Goal: among 14 crystals that contain titanium, find one with an elastic constant C33 of 552.94 GPa (tolerance 20.00 GPa). Each candidate is calculated separately in the unnamed plane-wave code at the r2SCAN level.

Earlier calculations give the mean nearest-neighbour distance of each candidate:

| candidate | mean nearest-neighbour distance (Å) |
|---|---|
| ZrTiVN3 (P3m1) | 2.1334 |
| TiAgPt2 (P-6m2) | 2.7163 |
| TiZnCu2S4 (I-42m) | 2.2973 |
| CaMgTi2P4 (P4/mmm) | 2.6040 |
| TiWN (I4_1md) | 2.0916 |
| YTiSn (P4/nmm) | 2.9732 |
| TiVCN (P3m1) | 2.0772 |
| TiAl3 (I4/mmm) | 2.7424 |
| TiTaRu2 (P4/mmm) | 2.6793 |
| HfTiC2 (I4_1/amd) | 2.2158 |
| Ti2NbCN2 (I4/mmm) | 2.1285 |
| Hf2TiCN2 (P3m1) | 2.2080 |
| TiAl6W (P4/mmm) | 2.6856 |
| HfTiCO (P4/mmm) | 2.2058 |

Among crystals that contain titanium, a larger mean nearest-neighbour distance mostly goes with a lower elastic constant C33, according to earlier results. The choice follows this. Run 1 is YTiSn. Result: 152.52 GPa. The result lies below the target. The next candidate therefore has a smaller mean nearest-neighbour distance: TiZnCu2S4, at 2.2973 Å, which gives 102.63 GPa. TiZnCu2S4 does not fit the trend and moves the value away from the target. The mean nearest-neighbour distance cannot be the whole story. To bring the value up, TiVCN is chosen (mean nearest-neighbour distance 2.0772 Å, smaller). Result: 651.97 GPa. On a linear estimate, the required mean nearest-neighbour distance is about 2.1169 Å. The nearest remaining crystal, Ti2NbCN2 with 2.1285 Å, gives 649.36 GPa. To bring the value down, HfTiC2 is chosen (mean nearest-neighbour distance 2.2158 Å, larger). Result: 513.01 GPa. Linear estimate: target at a mean nearest-neighbour distance near 2.1902 Å. Of the remaining candidates, HfTiCO at 2.2058 Å comes closest. Result: 549.17 GPa. It meets the target of 552.94 GPa. This is the crystal sought.